Which pressure brings the mean nearest-neighbour distance of BaIBr (half-Heusler) to 3.2951 Å, within 0.0100 Å? Calculations with PBEsol in GPAW 26.7.0 can answer this. It should be said that the calculations are restricted to 0, 2, 4 and 8 GPa.

At 0 GPa, the calculation gives 3.4331 Å.
At this point the result is too high. It is known that pressure usually brings the atoms closer together, so the search moves to 2 GPa. This gives 3.3546 Å.
Linearly, the target would be reached at about 3.5 GPa. The nearest setting available is 4 GPa, and it yields 3.2954 Å.
The result is within the tolerance, which ends the search after three runs.